Which of 8 crystals of space group R3m that contain selenium reaches a formation energy of -0.0969 eV/atom, within 0.0200 eV/atom? To answer this, I computed the formation energy of one candidate at a time with PET-OMat-S+D3(BJ) in UPET 0.3.1.

Table 1 lists the volume per atom of each candidate, taken from earlier calculations.

```json
[
  {"candidate": "Sb3AsTe4Se2", "volume per atom (Å³)": 29.0},
  {"candidate": "Zn7Se3S4", "volume per atom (Å³)": 20.8},
  {"candidate": "Zn2TeSe", "volume per atom (Å³)": 25.4},
  {"candidate": "ScSb3Te2Se4", "volume per atom (Å³)": 27.4},
  {"candidate": "Ga2SeS", "volume per atom (Å³)": 22.9},
  {"candidate": "Hg2TeSe", "volume per atom (Å³)": 32.3},
  {"candidate": "ZnCd3SeS3", "volume per atom (Å³)": 24.5},
  {"candidate": "TaCu3Te3Se", "volume per atom (Å³)": 23.8}
]
```

Earlier results for crystals of space group R3m that contain selenium show that those with a larger volume per atom mostly have a higher formation energy. I used this trend to guide the choice of candidates.

The search opened with Zn2TeSe, which yielded -0.4957 eV/atom.

Since the result is below the target, the next candidate was Sb3AsTe4Se2, with a larger volume per atom of 29.0 Å³. This gave -0.1330 eV/atom.

That is too low. Moving to a larger volume per atom, I calculated Hg2TeSe, whose volume per atom is 32.3 Å³, and found -0.1085 eV/atom.

With this result inside the tolerance, I identified this crystal as the one sought.